Setting the strain along [001] under uniaxial stress to match a wanted volume per atom for Ca2CdGe (Fmmm)

This search looks for the strain along [001] under uniaxial stress that brings the volume per atom of Ca2CdGe (Fmmm) to 25.95 Å³ within 0.02 Å³, using GPAW 26.7.0 with PBE. Only the following settings are available for runs: -1, 0, +1 and +2 %.

Running at -1 % first, we obtain 25.65 Å³. So far the value is too low, and stretching a crystal usually gives it more volume. That points to +1 % as the next setting, and it gives 25.94 Å³. This meets the target within the tolerance. The search took two runs in total.